Target volume per atom for CoMo2 (fluorite): search over the pressure

The volume per atom of CoMo2 (fluorite) is to be brought to 14.57 Å³, within 0.02 Å³, by choice of the pressure. Runs at several settings are calculated with LDA in SIESTA. No settings other than 0, 1.5, 3, 4.5 and 6 GPa are accessible for the runs.

The search is started at 0 GPa, where 14.91 Å³ results. It is known that pressure lowers the volume per atom. With the current value too high, the search was therefore moved to 1.5 GPa, which gave 14.82 Å³.

The last two runs are joined by a straight line, which meets the target at about 5.7 GPa. The nearest setting, 6 GPa, gives 14.57 Å³. Since the tolerance is satisfied, the search stops at this point, after three runs.